Which of 12 crystals of space group P6_3/mmc has a transverse speed of sound of 3.336 km/s, within 0.080 km/s? We calculate the transverse speed of sound for one candidate at a time, with PET-MAD-S 1.6 in UPET. Here is the volume per atom of each candidate, as known from earlier calculations.

```
candidate  volume per atom (Å³)
Si                        20.19
AlInS3                    20.66
Al                        15.99
SrPdP                     21.95
NaIn2                     26.17
Hf2AsP                    18.65
WMo2N3                     9.99
Hf2SN2                    14.19
YMgAg                     23.17
NaPd2                     17.75
HfNb2C                    16.15
ScInO3                    12.78
```

Earlier results for crystals of space group P6_3/mmc show that those with a larger volume per atom mostly have a lower transverse speed of sound. We use this to guide the choice.

WMo2N3 goes first. It gives 3.902 km/s. Above the target. Next comes ScInO3, with a larger volume per atom of 12.78 Å³. It gives 3.413 km/s. This is within the tolerance of the target, and the search stops after two runs.